For CdSnO2 (P4/nmm), which pressure brings the lattice parameter c to 7.71 Å, within 0.01 Å? We calculate it with r2SCAN+rVV10, using VASP. Only 0, 0.5, 1 and 1.5 GPa are possible settings for a run here.

Run one, at 0 GPa: 7.89 Å. The value so far is too high. Since pressure usually shortens the lattice parameters, the next setting to try is 0.5 GPa, and it gives 7.82 Å. Fit a straight line to the last two results and the target lands at roughly 1.29 GPa. At 1.5 GPa, the nearest setting, we get 7.71 Å. That is inside the tolerance. No further runs are needed.